At which biaxial strain in the (100) plane does the volume per atom of BaSrTi2O6 (P4/mmm) reach 11.98 Å³, within 0.03 Å³? We answer this with PBEsol calculations in VASP. Our choice is restricted to -1.2, 0, +1.2 and +2.4 %, because these are the only settings at which a run can be done.

We start at 0 % and obtain 12.18 Å³. So far the result is too high. We know that stretching a crystal usually gives it more volume, and this tells us which side to move to. The next setting is −1.2 %, and it gives 11.98 Å³. Since this lies within the tolerance, we stop here.